**The density of ZnCdSe2 (P-4m2) as a function of pressure**

For ZnCdSe2 (P-4m2), the task is to locate the pressure that gives a density of 6.00 g/cm³, with a tolerance of 0.03 g/cm³. The runs are done with PBEsol+D3 in GPAW. We cannot choose the setting freely, because runs are possible only at 0, 2, 4 and 6 GPa.

We start at 0 GPa and obtain 5.74 g/cm³. Our current result is too low. We know from physics that pressure raises the density. This points to 2 GPa as the next setting, and the calculation gives 5.91 g/cm³. The direction is right, but the target has not been reached. The next run, at 4 GPa, yields 6.06 g/cm³. No setting meets the tolerance. The target of 6.00 g/cm³ falls between the results for the neighbouring settings 2 GPa and 4 GPa, and there is no setting between these two to try. Of the two, 4 GPa comes closer, giving 6.06 g/cm³. Interpolating linearly, we would expect the target near 3.2 GPa.